**Finding the share of Ag replaced by Pd at which Ag (fcc) reaches a target Debye temperature**

I ask at which share of Ag replaced by Pd the Debye temperature of Ag (fcc) reaches 270.9 K, within 3.0 K, and answer this with MACE-MPA-0 calculations in MACE. Only the settings 0, 25, 50, 75 and 100 % could be computed, so the answer has to be chosen from among them.

I start at 50 % and obtain 243.8 K.

This is too low, and a single run does not show which direction to take, so I run a second calculation at 25 %. It gives 242.3 K.

The last step went in the wrong direction, so I turn to 100 %, on the other side. This gives 270.6 K.

I reach the target at 100 % with 270.6 K, after three runs in total.